Goal: a volume per atom of 21.51 Å³ ± 0.04 Å³ for Si3Ge2 (Cm), by varying the pressure. Calculations: PBE, GPAW 26.7.0. Only the settings 0, 1, 2 and 3 GPa are available for runs.

A first run at 0 GPa yields 21.76 Å³. Pressure lowers the volume per atom. With the value too high, the search moves to 2 GPa, which gives 21.23 Å³.

A straight line through the last two runs reaches the target near 0.9 GPa. The nearest available setting, 1 GPa, gives 21.49 Å³. The target of 21.51 Å³ is met within the tolerance, and the search stops here.

The runs are listed below in the order in which they were made.

```
pressure (GPa)	volume per atom (Å³)
0	21.76
2	21.23
1	21.49
```